Searching among crystals that contain cobalt for a prescribed density of states near the Fermi level

Which of 9 crystals that contain cobalt attains a density of states near the Fermi level of 0.46 states/eV per atom, within a tolerance of 0.03 states/eV per atom? Candidates are calculated in turn, at the PBEsol level in the unnamed code.

Previous calculations provide the mean nearest-neighbour distance for all of the candidates. These values are given below.

| candidate | structure | mean nearest-neighbour distance (Å) |
|---|---|---|
| Ti2Al3Co3 | R3m | 2.5676 |
| GaFe2Co | F-43m | 2.4407 |
| FeCoNiSi6 | Imm2 | 2.2967 |
| Nb5Co4W | P4/mmm | 2.6460 |
| CoNi3Ag4 | R3m | 2.6032 |
| CoAuSi2 | Pmn2_1 | 2.3301 |
| NbCo3 | Cu3Au type | 2.5365 |
| Co2PdSi6 | P-3m1 | 2.2895 |
| MnCoSn | P6_3/mmc | 2.5297 |

For crystals that contain cobalt, previous results indicate that the density of states near the Fermi level tends to be higher when the mean nearest-neighbour distance is larger. This tendency informs which candidate is tried.

Starting with CoNi3Ag4, one obtains a density of states near the Fermi level of 1.08 states/eV per atom. Being too high, the result points towards a smaller mean nearest-neighbour distance. The choice falls on CoAuSi2 (2.3301 Å), which gives 0.33 states/eV per atom. The next candidate, GaFe2Co, has a larger mean nearest-neighbour distance, namely 2.4407 Å, since the last result was too low. Its value is 0.78 states/eV per atom. Taken together, the results so far and the rule that guided the search require the sought crystal to have a mean nearest-neighbour distance between 2.3301 Å and 2.4407 Å, yet none of the candidates still untried falls within that interval. The closest result, 0.33 states/eV per atom, was that of CoAuSi2.